This brief looks for the pressure at which C (diamond) has a change in volume per atom of -0.483 %, to within 0.070 %. The calculations use PET-OMAD-S+D3(BJ) and are run with UPET 0.3.1. For reference, the available settings are 2, 4, 6 and 8 GPa, and no others.

The first run, at 6 GPa, gives -1.345 %. With the value too low and only one point so far, we add a run at 8 GPa, which gives -1.774 %.

The last two points define a straight line that meets the target at about 2.0 GPa. At 2 GPa, the closest available setting, the value is -0.459 %. With this, the target of -0.483 % is reached within the tolerance, and no further runs are needed.